## Picking out one of the crystals that contain mercury with a given effective electron mass

We have 12 crystals that contain mercury and want the one whose effective electron mass is 0.30 mₑ, within 0.05 mₑ. Each candidate gets its own PBE+D3(BJ) calculation in VASP 6.6.1, one after another.

From earlier calculations we already know the minimum direct gap of each candidate, which is listed here:

| candidate | structure | minimum direct gap (eV) |
|---|---|---|
| CaMg2HgO4 | R3m | 1.44 |
| HgPbI4 | R-3m | 1.57 |
| HgICl | P-4m2 | 0.74 |
| CdHgBr4 | P-4m2 | 1.70 |
| ZnHgI4 | P-4m2 | 1.54 |
| Hg3SeS2 | C2 | 0.89 |
| HgIBr | P-4m2 | 0.86 |
| Hg3B2O6 | R-3c | 2.51 |
| Na2HgO2 | I4/mmm | 1.85 |
| CdHg3Br8 | P-42m | 1.49 |
| HgIF | P-4m2 | 0.58 |
| Hg3Bi2S2Cl8 | C2/m | 3.00 |

For crystals that contain mercury, earlier results show that the minimum direct gap and the effective electron mass mostly rise together, with a larger minimum direct gap going along with a larger effective electron mass, and that guides the search. Beginning with ZnHgI4, we get an effective electron mass of 0.23 mₑ. We're below the target, so we pick CdHgBr4, whose minimum direct gap of 1.70 eV is larger. That gives 0.29 mₑ. This is the one we wanted, and the search ends after two runs.